Which biaxial strain in the (10-10) plane gives La2O3 (P-3m1) a volume per atom of 16.113 Å³, to a tolerance of 0.020 Å³? Runs with PBEsol in SIESTA settle the question. The available runs are limited to the settings -0.75, 0, +0.75 and +1.5 %.

The initial run is made at 0 % and gives 16.072 Å³.

It is known that stretching a crystal usually gives it more volume. With the current value too low, the appropriate next setting is therefore +0.75 %, giving 16.189 Å³. Between the adjacent settings 0 % and +0.75 % the result passes through the target of 16.113 Å³, but neither value is within the tolerance. The best available is 0 %, at 16.072 Å³. By linear interpolation the target would be reached at about +0.26 %.